Dependence of the volume per atom of SiO2 (P6_222) on the biaxial strain in the (10-10) plane

The aim is to find the biaxial strain in the (10-10) plane at which the volume per atom of SiO2 (P6_222) reaches 13.544 Å³, within 0.020 Å³. Calculations with r2SCAN in VASP 6.6.1 are used to answer this. Calculations are available only at the settings -1, 0, +1 and +2 %.

A first calculation at +1 % gives a value of 13.801 Å³. The value so far is too high. Since stretching a crystal usually gives it more volume, the next run used -1 %, which gave 13.537 Å³. Since this value is within the tolerance of the target value, no further runs are needed. Interpolation between the runs suggests that 13.544 Å³ is reached precisely at about -0.95 %.